Screening crystals that contain indium by effective hole mass

Target: an effective hole mass of 1.715 mₑ, within 0.020 mₑ. Candidates: 8 crystals that contain indium. Method: r2SCAN in GPAW 26.7.0, one calculation per candidate.

For every candidate, earlier calculations provide the band gap, listed below.

```
candidate,structure,band gap (eV)
Cs2LiInCl6,R-3m,4.0
YInN2,C2/m,1.7
InAg7O4,R-3m,0.6
InS,Pnnm,1.8
LiIn3As2Se2,P-4m2,0.8
AlGaInAs3,Imm2,1.0
ScIn3N4,Cm,1.0
AlIn5P6,Cm,1.4
```

Among crystals that contain indium, a larger band gap has mostly gone with a larger effective hole mass in earlier results. That is used here to pick candidates.

For the first candidate, YInN2, the calculated effective hole mass is 0.625 mₑ.

Since the value falls short, we turn to Cs2LiInCl6, with a larger band gap of 4.0 eV. The result is 1.718 mₑ.

That matches 1.715 mₑ closely enough, so this crystal is the one.